Which of 15 crystals that contain indium has a Young's modulus of 211.13 GPa, within a tolerance of 6.00 GPa? To answer this, the Young's modulus is computed for each candidate in turn with r2SCAN in the unnamed plane-wave code. The table below lists the volume per atom of every candidate, taken from earlier calculations.

| candidate | volume per atom (Å³) |
|---|---|
| InN (rock salt) | 12.6 |
| Sc6In2CN (Fm-3m) | 18.2 |
| In4CoPd (P4/mmm) | 20.5 |
| YSc2InAs4 (I4/mmm) | 22.5 |
| AlGaIn2AsP3 (Cm) | 23.5 |
| AlGa3In2Sb6 (P3m1) | 31.1 |
| In3AsPN (P3m1) | 23.0 |
| AlIn3Sb3P (R3m) | 31.1 |
| In2Ru (P4/mmm) | 21.1 |
| InN (NiAs type) | 13.0 |
| Y3Sc2InAs6 (P3m1) | 23.0 |
| KInSe2 (R-3m) | 27.4 |
| AlInO3 (R-3c) | 9.9 |
| InRuSn4 (I4/mcm) | 23.2 |
| GaInS3 (R32) | 20.2 |

In crystals that contain indium, a larger volume per atom has usually been associated with a lower Young's modulus. This observation, limited to crystals that contain indium, guides the order in which candidates are examined.

The search begins with In3AsPN, for which the calculation gives 77.42 GPa. As the result is too low, AlInO3 is chosen next, its volume per atom of 9.9 Å³ being smaller. It produces 211.39 GPa. The value lies within the tolerance of the target, and the crystal sought has been identified after two runs.